Finding the biaxial strain in the (100) plane that gives HfSeS (P2/m) a chosen mean nearest-neighbour distance

At what biaxial strain in the (100) plane does the mean nearest-neighbour distance of HfSeS (P2/m) come to 2.5968 Å, give or take 0.0009 Å? This search answers the question with PBE+D3(BJ) calculations run in VASP. Runs are available at 0, +0.75, +1.5 and +2.25 % and at no other settings.

The first run, at 0 %, gives 2.5799 Å. The value obtained so far is too low. Since stretching a crystal usually moves its atoms apart, the next run uses +1.5 %, which gives 2.5913 Å. The linear estimate from the last two runs is about +2.22 %. The nearest setting we can use is +2.25 %, and it gives 2.5970 Å. The result is close enough to the target of 2.5968 Å, and no further runs are needed.